Target work function within films that contain phosphorus

Among 15 films that contain phosphorus, one with a work function of 5.043 eV is sought. The tolerance is 0.090 eV. Calculations run one by one with VASP and PBE.

Earlier calculations give the mean nearest-neighbour distance of each candidate. The table lists these values.

<table>
<tr><th>candidate</th><th>crystal structure</th><th>film</th><th>mean nearest-neighbour distance (Å)</th></tr>
<tr><td>K2InCuP2(001)</td><td>–</td><td>7 Å, K at the surface</td><td>2.80</td></tr>
<tr><td>CaAg2P2(100)</td><td>I4/mmm</td><td>4.2 Å</td><td>2.52</td></tr>
<tr><td>Cs2ZrAsP(100)</td><td>Immm</td><td>5.2 Å</td><td>2.89</td></tr>
<tr><td>AlIn2P3(10-10)</td><td>P-3m1</td><td>13.2 Å</td><td>2.54</td></tr>
<tr><td>Li2GaPTe(110)</td><td>P4/mmm</td><td>5.1 Å</td><td>2.56</td></tr>
<tr><td>CoWP(010)</td><td>Pnma</td><td>7.5 Å</td><td>2.29</td></tr>
<tr><td>Ni2PI(100)</td><td>Pmn2_1</td><td>3.5 Å</td><td>2.17</td></tr>
<tr><td>MoP(11-20)</td><td>–</td><td>10 Å, P at the surface</td><td>2.43</td></tr>
<tr><td>WP2(010)</td><td>Cmc2_1</td><td>11.2 Å</td><td>2.29</td></tr>
<tr><td>AlB2AsP2(11-20)</td><td>P3m1</td><td>5.2 Å</td><td>2.03</td></tr>
<tr><td>AlGa4P5(100)</td><td>I-4</td><td>4.4 Å</td><td>2.35</td></tr>
<tr><td>ZrP2(010)</td><td>Pnma</td><td>7.0 Å</td><td>2.45</td></tr>
<tr><td>WP(100)</td><td>Pnma</td><td>11.4 Å</td><td>2.46</td></tr>
<tr><td>LaY3P4(100)</td><td>I4/mmm</td><td>14.4 Å</td><td>2.83</td></tr>
<tr><td>BaNi2P2(101)</td><td>I4/mmm</td><td>7.5 Å</td><td>2.42</td></tr>
</table>

Earlier results for films that contain phosphorus show a trend. Those with a larger mean nearest-neighbour distance mostly have a smaller work function. This guides the choice of candidate.

The first candidate is ZrP2(010). Its work function comes out as 4.463 eV.

A result that is too low calls for a smaller mean nearest-neighbour distance. The candidate CoWP(010) has 2.29 Å. It yields 4.801 eV.

If the last two results are joined by a straight line, the target corresponds to a mean nearest-neighbour distance of roughly 2.18 Å. Among those not yet calculated, Ni2PI(100) (2.17 Å) is nearest, and the result is 4.984 eV.

This crystal meets the target of 5.043 eV. The search ends here.